The goal is the share of Ti replaced by Sc that brings the lattice parameter a of TiN (rock salt) to 4.2417 Å, within 0.0100 Å. We calculate with PBEsol in VASP 6.6.1. A run is possible at 0, 25, 50, 75 and 100 %, and at no setting in between or beyond.

We start at 75 % and obtain 4.3972 Å. That is too high, and one run does not show which way to go, so a second run follows at 25 %. It gives 4.2668 Å. The last step goes the right way but not far enough, so the next run moves on to 0 %. It gives 4.2065 Å. Between 0 % and 25 % the result passes the target of 4.2417 Å, but both values stay outside the tolerance and no further setting is available. The best result is 4.2668 Å, at 25 %. A straight line through the two results reaches the target at about 15 %.

This table collects the runs described so far and keeps their order of execution.

| share replaced (%) | a (Å) |
|---|---|
| 75 | 4.3972 |
| 25 | 4.2668 |
| 0 | 4.2065 |